Using MACE-MPA-0 in MACE, the strain along [11-20] under uniaxial stress is varied until the mean nearest-neighbour distance of ZnSiO3 (R32) lies within 0.001 Å of 1.839 Å. Runs are possible at 0, +1.5, +3 and +4.5 % only, so the answer has to be one of these settings.

With the setting at +3 %, the first result is 1.843 Å.
This is too high, and one run does not show which way to go, so a second run is made at +4.5 %. It gives 1.839 Å.
Here the target of 1.839 Å is met within the tolerance, after two runs in total.